Which of 11 crystals that contain tin reaches an effective hole mass of 3.5 mₑ, within 0.1 mₑ? To answer this, I computed the effective hole mass of one candidate at a time with LAK in VASP.

Table 1 lists the minimum direct gap of each candidate, taken from earlier calculations.

| candidate | minimum direct gap (eV) |
|---|---|
| BaHf2SnO6 (P4/mmm) | 3.518 |
| CsRbSn2Br6 (P4/mmm) | 1.045 |
| Na2WSnO6 (R-3) | 3.604 |
| HfTiSn2O8 (C2/m) | 2.695 |
| SnC7 (P-43m) | 1.830 |
| Si3Ge5Sn2 (I-4m2) | 0.542 |
| Si9Sn (I-4m2) | 0.795 |
| SnPbB2O6 (R-3) | 4.803 |
| GeSnO4 (P-42_1m) | 1.898 |
| Si2GeSnO8 (Cmm2) | 3.502 |
| Si4SnC5 (R3m) | 3.197 |

The choice of candidates was guided by earlier results for crystals that contain tin, in which a larger minimum direct gap was mostly accompanied by a larger effective hole mass.

1. I began with Si4SnC5 and found an effective hole mass of 0.6 mₑ.
2. The result lies below the target, which calls for a larger minimum direct gap. I took Na2WSnO6, at 3.604 eV, and its calculation gave 3.5 mₑ.

The crystal thus meets the criterion, and the search was complete after two runs.